# Lattice parameter c of ZnS (wurtzite) as a function of share of Zn replaced by Mg

The aim is to find the share of Zn replaced by Mg at which the lattice parameter c of ZnS (wurtzite) reaches 6.456 Å, within 0.009 Å. Calculations with MACE-MPA-0 in MACE are used to answer this. Runs can be carried out at 0, 12.5, 50, 87.5 and 100 %, and at no other settings.

The first run, at 0 %, gives 6.311 Å.

Because the opening run at the extreme end of the range already produced a value below the target, the search could move in one direction only. At 12.5 % the result was 6.335 Å.

The last two runs, joined by a straight line, point to roughly 76 %. Since 87.5 % is the nearest setting available, it is calculated next and gives 6.460 Å.

Since the target of 6.456 Å is met within the tolerance, the search stops here.